For GaNi2Bi (Pmn2_1), the question is which strain along [001] under uniaxial stress gives a mean nearest-neighbour distance of 2.5263 Å, to within 0.0004 Å. It is answered with SevenNet-l3i5 calculations in SevenNet. No settings other than -1.5, -0.75, 0, +0.75 and +1.5 % are available for calculation.

The search starts at −0.75 %, which gives 2.5287 Å. −1.5 % is chosen next because the value is too high and stretching a crystal usually moves its atoms apart. It gives 2.5262 Å. That is close enough to 2.5263 Å, and the search finishes here. By interpolation between the runs, the setting for exactly 2.5263 Å is about −1.470 %.